# Searching crystals of three elements for a given band gap

Which of 13 crystals of three elements has a band gap of 1.40 eV, within 0.08 eV? The band gap is calculated for one candidate at a time with LDA in Elk 10.4.9. The calculations start from structures relaxed with another method, PBEsol. The following table gives the known mean atomic mass of each candidate.

| candidate | mean atomic mass (u) |
|---|---|
| GaInN2 (P3m1) | 53.14 |
| Li2SnN2 (P-3m1) | 32.12 |
| Ti3SnSe8 (P-4) | 74.51 |
| NaNbO3 (Amm2) | 32.78 |
| Ba3SnO (Pm-3m) | 109.34 |
| GaAlP2 (P3m1) | 39.66 |
| SnPb2S3 (P-3m1) | 104.88 |
| HfPtSi2 (Pmmm) | 107.44 |
| Zr2TaP3 (I4/mmm) | 76.05 |
| TiAl2Cu (P4/mmm) | 41.34 |
| LiGdAg2 (P4/mmm) | 94.98 |
| LiAlO2 (R-3m) | 16.48 |
| GaBP2 (P-4m2) | 35.62 |

Among crystals of three elements, a higher mean atomic mass has in earlier results mostly gone together with a smaller band gap. The search draws on this tendency.

For Ti3SnSe8, the first candidate, the calculation yields 0.80 eV.

This is too low, so a crystal with a lower mean atomic mass comes next. It is GaInN2, with a mean atomic mass of 53.14 u, and it gives 0.35 eV.

With GaInN2, the search moves away from the target. The mean atomic mass clearly does not account for everything. We proceed nonetheless. Since the value is too low, the next candidate should have a lower mean atomic mass. For NaNbO3 (32.78 u), the result is 1.99 eV.

A straight line through the last two results puts the target at a mean atomic mass of about 40.10 u. Among the remaining candidates, GaAlP2 comes nearest with 39.66 u, and it gives 1.37 eV.

The result for GaAlP2, 1.37 eV, meets the target. In total, four runs were needed.